The task: find, among 11 films that contain silver, a crystal whose density of states near the Fermi level is 1.0 states/eV per atom, within 0.1 states/eV per atom. Each candidate gets its own r2SCAN calculation in the unnamed plane-wave code.

The table lists the mean nearest-neighbour distance of every candidate, taken from earlier calculations.

<table>
<tr><th>candidate</th><th>crystal structure</th><th>film</th><th>mean nearest-neighbour distance (Å)</th></tr>
<tr><td>Cu2AgSn(001)</td><td>Cmcm</td><td>4.4 Å</td><td>2.6320</td></tr>
<tr><td>Ag2GeO3(100)</td><td>Pmmn</td><td>4.6 Å</td><td>1.8706</td></tr>
<tr><td>Cr2CuAg3O4(10-10)</td><td>–</td><td>10 Å, Cu at the surface</td><td>2.0127</td></tr>
<tr><td>InCu4Ag2Sn(100)</td><td>–</td><td>9 Å, In at the surface</td><td>2.6572</td></tr>
<tr><td>In2Ag(100)</td><td>I4/mcm</td><td>13.6 Å</td><td>2.8954</td></tr>
<tr><td>BaAg2Ge2(100)</td><td>I4/mmm</td><td>4.6 Å</td><td>2.6950</td></tr>
<tr><td>TiAlAg2(110)</td><td>P4/mmm</td><td>8.4 Å</td><td>2.7292</td></tr>
<tr><td>Sc2Nb2AgAu(010)</td><td>Cm</td><td>7.6 Å</td><td>2.7350</td></tr>
<tr><td>Mg2ZnAg(110)</td><td>Heusler</td><td>7.0 Å</td><td>2.8244</td></tr>
<tr><td>Zr4AgAu(110)</td><td>P4/mmm</td><td>9.2 Å</td><td>2.9137</td></tr>
<tr><td>ZrHfAg(001)</td><td>–</td><td>12 Å, Hf at the surface</td><td>2.9760</td></tr>
</table>

For films that contain silver, earlier results link a larger mean nearest-neighbour distance to a higher density of states near the Fermi level in most cases. We let this steer the search. For InCu4Ag2Sn(100), our first candidate, the density of states near the Fermi level is 0.4 states/eV per atom. We need a higher value, so we choose ZrHfAg(001), with a larger mean nearest-neighbour distance of 2.9760 Å. Its result is 1.4 states/eV per atom. Linear estimate: a mean nearest-neighbour distance of about 2.8485 Å. Among the remaining crystals, Mg2ZnAg(110) (2.8244 Å) comes nearest, and its result is 0.4 states/eV per atom. The last two results, on a straight line, place the target at a mean nearest-neighbour distance near 2.9154 Å. Zr4AgAu(110) lies closest with 2.9137 Å and gives 1.3 states/eV per atom. We fit a straight line to the last two results and read off a mean nearest-neighbour distance of about 2.8839 Å. Next is In2Ag(100), whose mean nearest-neighbour distance of 2.8954 Å is closest. It gives 0.4 states/eV per atom. The five runs do not produce a match. We expect the wanted crystal to have a mean nearest-neighbour distance between 2.8954 Å and 2.9137 Å, based on the results so far and the guiding rule, yet no untried candidate falls between these values. The closest result remains 1.3 states/eV per atom, for Zr4AgAu(110).